This search targets a density of 6.050 g/cm³ (within 0.006 g/cm³) for ZnIn2Te4 (I-4) by varying the biaxial strain in the (001) plane. All runs use LDA in VASP. I could only run calculations at -1, -0.5, 0, +0.5 and +1 %, so the answer is restricted to these settings.

A first calculation at 0 % results in 6.022 g/cm³. At this point my result was too low. It is known that stretching a crystal usually lowers its density, so the next setting I chose was -0.5 %, and it yielded 6.053 g/cm³. This is close enough to 6.050 g/cm³ to meet the tolerance, and I stopped there. Interpolated between the runs, the exact value of 6.050 g/cm³ lies at about -0.452 %.